At which pressure does the lattice parameter b of Sr2TaBiO6 (Pmm2) come to 7.46 Å, within 0.01 Å? Calculations with LDA in SIESTA 5.4.2 answer the question. A run is possible at 0, 2, 4 and 6 GPa, and at no setting in between or beyond.

Starting at 0 GPa, the calculation gives 7.68 Å. So far the result is too high. Because pressure usually shortens the lattice parameters, the next run uses 2 GPa and obtains 7.59 Å.

Drawing a straight line through the last two results, we expect the target at about 4.9 GPa. The run at 4 GPa, the nearest option, yields 7.51 Å. The last two runs, joined by a straight line, point to about 5.2 GPa. The closest available setting, 6 GPa, gives 7.46 Å. With this result inside the tolerance, the search is complete.